# Adjustment of the volume per atom of Al4In2Sb5N (P3m1) through the pressure

Calculations with LDA, performed in SIESTA 5.4.2, are used to find the pressure that brings the volume per atom of Al4In2Sb5N (P3m1) to 25.2 Å³ within 0.1 Å³. Runs are possible at 0, 1.5, 3, 4.5 and 6 GPa only, and no other settings were considered.

At 0 GPa, a value of 27.1 Å³ is obtained. It is known that pressure lowers the volume per atom. With the value so far too high, 1.5 GPa was therefore calculated next, giving 26.4 Å³. Assuming a linear dependence between the last two points, the target would be reached at about 4.1 GPa. At 4.5 GPa, the nearest setting available, 25.2 Å³ is obtained. This result meets the target within the tolerance. The search was accordingly concluded, three runs having been made in all.